I had 13 films that contain oxygen and wanted one with an electron affinity of 1.793 eV, give or take 0.100 eV. Using PBE in the unnamed plane-wave code, I calculated the electron affinity for one candidate after another.

The table below lists the mean nearest-neighbour distance for every candidate, taken from earlier calculations.

| candidate | crystal structure | film | mean nearest-neighbour distance (Å) |
|---|---|---|---|
| LaAgO2(11-20) | P6_3/mmc | 5.8 Å | 2.1062 |
| SiGeN2O(010) | Cm | 4.5 Å | 1.6922 |
| Zn3GeO4(11-20) | R3m | 6.8 Å | 1.9090 |
| V2Tl4O7(10-10) | P-3m1 | 10.5 Å | 1.9857 |
| SiGeO4(010) | P2_1/c | 6.6 Å | 1.7724 |
| SrMoO4(001) | I4_1/a | 9.1 Å | 1.9138 |
| In2WO6(001) | P4_2/mnm | 14.5 Å | 1.9802 |
| CO2(001) | P4_12_12 | 12.7 Å | 1.3468 |
| Sr2ZrSnO6(100) | P4/mbm | 5.8 Å | 2.1009 |
| Y2Si2O7(110) | C2/m | 5.4 Å | 1.7447 |
| Si2SO3(100) | – | 8 Å, S at the surface | 1.8293 |
| Mg3Zn4Cd2O9(010) | – | 15 Å, Cd at the surface | 1.9974 |
| HfWO4(100) | Pmn2_1 | 6.1 Å | 1.9288 |

Earlier results for films that contain oxygen show that those with a larger mean nearest-neighbour distance mostly have a smaller electron affinity, and I used this to guide my choice. The search opens with Sr2ZrSnO6(100), whose electron affinity turns out to be 2.750 eV. Since the value is too high, I chose LaAgO2(11-20), with a mean nearest-neighbour distance of 2.1062 Å, which is larger. The result is 1.845 eV. That meets the target of 1.793 eV, so this crystal is the one.